**Steering the minimum direct gap of WMoSe2S2 (Cm) with the biaxial strain in the (100) plane**

At what biaxial strain in the (100) plane does the minimum direct gap of WMoSe2S2 (Cm) reach 1.00 eV, within 0.01 eV? Calculations with GFN1-xTB in tblite 0.8.0 answer the question. The calculations could be run only at -1, -0.5, 0, +0.5 and +1 %.

At -1 %, the first calculation yields 1.06 eV.

Starting at one end of the range gave a value above the target. The search can now only go in one direction. It continues with -0.5 %. The result there is 1.00 eV.

This result is close enough to the target of 1.00 eV. The search is over after two runs.